The question is at which biaxial strain in the (10-10) plane the in-plane stress of LuOs3B2 (P6/mmm) reaches 3.7 GPa, within 0.7 GPa. Calculations with r2SCAN in VASP answer it. Calculations are available only at -1.6, -0.8, +0.8 and +1.6 %.

The first run, at −1.6 %, gives −7.6 GPa. The value so far is too low. Since more stretching needs more tensile stress, the next setting is −0.8 %, which gives −3.7 GPa. By a linear estimate from the last two runs, the target lies at about +0.72 %. The nearest setting, +0.8 %, yields 3.5 GPa. The result meets the target of 3.7 GPa within the tolerance, so the search stops here.